### Density of states near the Fermi level of Ag2Au (C2/c) as a function of share of Ag replaced by Pt

The aim is to find the share of Ag replaced by Pt at which the density of states near the Fermi level of Ag2Au (C2/c) reaches 0.679 states/eV per atom, within 0.040 states/eV per atom. This is determined by calculations with r2SCAN in the unnamed code. The setting can take only the values 0, 25, 50, 75 and 100 %, and no others are available for calculation.

At 0 %, the first run yields 0.248 states/eV per atom. The value from the first run was too low, and that run already used an extreme setting. So the search can only go one way. 50 % comes next and gives 0.421 states/eV per atom. The last step went the right way but not far enough, so the next run is made further on, at 75 %. It gives 0.700 states/eV per atom. As this is within the tolerance of the target value, no further runs were made. The search required three runs.